### Target lattice parameter a of Cu5Br4F (I4/mmm) and the corresponding pressure

Calculations with WC in SIESTA were used to find the pressure at which Cu5Br4F (I4/mmm) attains a lattice parameter a of 8.1230 Å, within 0.0200 Å. Only the values 0, 3, 6 and 9 GPa can be sampled in the calculations.

The first run, at 0 GPa, gave 8.4613 Å. The result up to this point was too high. This, together with the fact that pressure usually shortens the lattice parameters, led to 3 GPa being calculated next, and 8.3171 Å was obtained. A linear estimate from the last two runs places the target near 7.0 GPa. The run was made at 6 GPa, the closest setting available, and gave 8.2051 Å. By a linear estimate, the target is reached at about 8.2 GPa. The run at the nearest setting, 9 GPa, yielded 8.1121 Å. With this, the target was reached to within the tolerance after four runs in total.